# Which of the crystals that contain aluminium has the wanted effective hole mass

Among 12 crystals that contain aluminium, we look for one whose effective hole mass is 1.41 mₑ, allowing 0.10 mₑ. Each candidate's effective hole mass is calculated in turn using PW91 in SIESTA 5.4.2. The calculations use crystal structures that had already been relaxed with another method, PBE. We begin from the minimum direct gaps obtained in earlier calculations, shown for each candidate in the table that follows.

| candidate | minimum direct gap (eV) |
|---|---|
| Al3GaInN5 (R3m) | 1.3 |
| AlInCdO4 (R3m) | 1.0 |
| AlGa2As3 (Cm) | 0.6 |
| Al5Ga2BN8 (P3m1) | 3.0 |
| ZrAl2PbO6 (R32) | 2.9 |
| AlAsO3 (R3m) | 4.5 |
| Al3Ga2Sb3As2 (Cm) | 0.4 |
| AlGa5In2N8 (P3m1) | 0.6 |
| AlGa3O6 (Cm) | 2.4 |
| HfAl2PbO6 (Imm2) | 3.4 |
| BaHfAl2O6 (Imm2) | 3.9 |
| AlGaBP3 (C222_1) | 1.4 |

To decide which candidate to try, we rely on earlier results for crystals that contain aluminium, in which those with a larger minimum direct gap mostly also have a larger effective hole mass.

The first candidate is Al5Ga2BN8, whose effective hole mass comes out at 0.72 mₑ. The result is too low, so we pick BaHfAl2O6, which has a larger minimum direct gap of 3.9 eV. Its calculation gives 1.17 mₑ. A linear estimate based on the last two results gives a minimum direct gap of about 4.4 eV, and AlAsO3, with 4.5 eV, is closest among the remaining candidates. Its result is 1.44 mₑ. This is the crystal we were looking for, so the search ends here after three runs.